### How to find the strain along [110] under uniaxial stress that gives CoNiCu (I4mm) a wanted uniaxial stress

Using EAM in LAMMPS, we calculate the uniaxial stress of CoNiCu (I4mm) at several settings of the strain along [110] under uniaxial stress, looking for the one that gives -1.0 GPa within 0.1 GPa. Runs are available at -1, -0.5, +0.5 and +1 % and at no other settings.

To begin, we try +1 %. The result is 1.1 GPa. The result is too high, and more stretching needs more tensile stress. Following that, we choose +0.5 % for the next run and obtain 0.5 GPa. We moved in the right direction, just not far enough. At -0.5 % we get -0.5 GPa. From a linear estimate through the last two runs we get about -1.00 %, so we run at the nearest available setting, -1 %. It gives -1.1 GPa. That is within the tolerance, and no further runs are needed.

The runs described so far are summarised below, in the order in which they were done.

```
strain (%),uniaxial stress (GPa)
1,1.1
0.5,0.5
-0.5,-0.5
-1,-1.1
```